Among 11 crystals that contain titanium, we search for one whose density of states near the Fermi level equals 0.66 states/eV per atom to within 0.02 states/eV per atom. Each candidate is calculated in turn with PBE in VASP 6.6.1. As a starting point, the following table gives the mean nearest-neighbour distance of each candidate, taken from earlier calculations.

```
candidate   structure  mean nearest-neighbour distance (Å)
TiGa3          P4/mmm                                2.811
HfTi3Si4           Pm                                2.513
ZrTiCoSi2       I-4m2                                2.484
Hf2TiC3        I4/mmm                                2.228
Ti2BrN           Pmm2                                2.297
TiAgRu2       Heusler                                2.699
Ti2Nb2MoC5       R-3m                                2.195
TiCoRuW          P4mm                                2.584
Ti2CO            R-3m                                2.132
TiAl3O6            R3                                1.893
TiAs        rock salt                                2.595
```

The choice of candidates is guided by earlier results for crystals that contain titanium, in which a larger mean nearest-neighbour distance usually came with a higher density of states near the Fermi level.

A first calculation on Hf2TiC3 yields 0.14 states/eV per atom. As the value is too low, the next candidate should have a larger mean nearest-neighbour distance. For TiGa3, with 2.811 Å, the calculation gives 0.67 states/eV per atom. That crystal meets the target within the tolerance, so the search concludes here, having taken two runs.